## Finding the thickness of a film with (10-10) faces at which KAgBr2 (P-3m1) reaches a chosen minimum direct gap

The aim here is to find the thickness of a film with (10-10) faces at which the minimum direct gap of KAgBr2 (P-3m1) reaches 3.512 eV, within 0.010 eV. This is done with calculations using HSE06@PBE in GPAW 26.7.0. The crystal structures used here had been relaxed beforehand with a different method, r2SCAN. Only a fixed set of settings is available for the runs, namely 3.7, 7.3, 11 and 14.7 Å.

Starting at 3.7 Å, the calculated value is 3.712 eV. Since the first result was too high and it came from the setting at the very end of the range, the search had to move in the only direction left. This led to 7.3 Å, which gave 3.670 eV.

The change went the right way without reaching the target. Going further, to 11 Å, gives 3.507 eV. Since this lies within the tolerance, no further runs are needed.